**Which biaxial strain in the (010) plane gives YAl2GaN4 (Cmmm) the required minimum direct gap**

The task is to find the biaxial strain in the (010) plane at which the minimum direct gap of YAl2GaN4 (Cmmm) reaches 1.782 eV, within 0.040 eV. RPBE calculations in SIESTA 5.4.2 provide the answer. The structures are relaxed with PBE first and then used as they are. We can run calculations only at 0, +1.5, +3 and +4.5 %.

The search begins at 0 %, which gives 2.044 eV.

The search opens at the extreme end of the range, and the result there is too high. That leaves settings on one side only. We run +3 % next and obtain 1.659 eV.

A straight line through the last two runs reaches the target at about +2.0 %. The nearest available setting is +1.5 %, which gives 1.851 eV.

This search ends without a qualifying setting. The neighbouring settings +1.5 % and +3 % bracket the target of 1.782 eV, and neither falls within the tolerance. The closest result belongs to +1.5 %, at 1.851 eV. Linear interpolation between the two results gives about +2.0 % for the target.